Selecting one of the crystals that contain arsenic by its effective electron mass

To find which of 10 crystals that contain arsenic has an effective electron mass of 0.299 mₑ within 0.010 mₑ, I calculated the candidates one by one with PBEsol in SIESTA. I took the geometries from a prior relaxation with PBE. From earlier calculations, I have the following values of minimum direct gap for the candidates.

| candidate | minimum direct gap (eV) |
|---|---|
| KCa4AsO3 (P-6m2) | 1.667 |
| Ga5As4P (I-4m2) | 0.390 |
| Mg2SiSnAs4 (C2) | 0.823 |
| Al2AsP (P3m1) | 1.749 |
| AlGa4As5 (I-4) | 0.558 |
| Al3AsP2 (Pmm2) | 1.333 |
| Al2Ga3SbAs4 (Imm2) | 0.402 |
| AlGa5As3P3 (Pm) | 1.033 |
| KAsO2 (R-3m) | 1.607 |
| Al3In2As3N8 (Pm) | 0.703 |

I picked the next candidate using a trend seen in earlier results for crystals that contain arsenic, where those with a larger minimum direct gap mostly also have a larger effective electron mass.

For the first candidate, Al2AsP, the calculation gives 0.373 mₑ. Because this is too high, I picked KAsO2 next, with a smaller minimum direct gap (1.607 eV). The calculation yields 0.353 mₑ. From a linear estimate based on the last two results, the target corresponds to a minimum direct gap near 1.224 eV. The closest remaining candidate is Al3AsP2, with 1.333 eV. Its result is 0.299 mₑ. That is within the tolerance of the target, and I stopped the search at this crystal.